At which biaxial strain in the (100) plane does the mean nearest-neighbour distance of TiWMo2Te2Se6 (Cm) come to 2.5661 Å, within 0.0006 Å? We find out with PBE+D3(BJ) in VASP. The runs exist for -1, -0.5, 0, +0.5 and +1 %, and for no other settings.

The search starts at -1 %, with a result of 2.5542 Å. Our current result is too low. Because stretching a crystal usually moves its atoms apart, we choose -0.5 % next. That run gives 2.5570 Å.

We draw a straight line through the last two results. It hits the target near +1.12 %. We run at +1 %, the closest setting, and get 2.5659 Å. That is close enough to 2.5661 Å, and we stop here after three runs.